For K2SrNiN6O12 (Fm-3), we look for the pressure that brings the band gap to 1.872 eV, allowing a tolerance of 0.020 eV. Each run is a calculation with r2SCAN in VASP 6.6.1. It is worth stating the constraint explicitly: the only settings available for runs are 0, 1.5, 3 and 4.5 GPa.

A first run at 3 GPa yields 1.652 eV. We are too low, but one run does not show which direction raises the value. A second run at 0 GPa gives 1.865 eV. That meets the tolerance, and we can stop after two runs.